Among 13 crystals of four elements, one is sought whose Young's modulus equals 42.35 GPa, to within 10.00 GPa. Candidates are calculated one after another with SevenNet-l3i5, using SevenNet. Earlier calculations provide the mean nearest-neighbour distance of each candidate, as listed in the following table.

| candidate | structure | mean nearest-neighbour distance (Å) |
|---|---|---|
| AlGaSbAs | P3m1 | 2.535 |
| TaWCN | Pmm2 | 2.207 |
| YAlGa4N6 | Cm | 1.956 |
| Cd3HgTeS3 | Cm | 2.611 |
| NbVMoSi6 | P2 | 2.511 |
| Zr2Hf2Ni7Ge6 | Fmmm | 2.510 |
| Ag3Bi2SbTe6 | P-3m1 | 3.060 |
| NbAlPb2O6 | P4/mmm | 2.112 |
| Hf3V3Al6C10 | P-3m1 | 2.075 |
| ZrHf4CN4 | R3m | 2.259 |
| Cs4NbPtF12 | P-3m1 | 2.218 |
| AlGaCu2O4 | Imm2 | 1.895 |
| AlGaInN3 | I4mm | 2.028 |

For crystals of four elements, the Young's modulus has been found in most cases to decrease as the mean nearest-neighbour distance increases, which informs the selection of the next candidate.

The initial candidate, Zr2Hf2Ni7Ge6, gives a value of 158.55 GPa. Because this value is above the target, the next calculation concerns Ag3Bi2SbTe6, whose mean nearest-neighbour distance is larger, at 3.060 Å. It returns 45.52 GPa. The value lies within the tolerance of the target, and the crystal sought has been identified after two runs.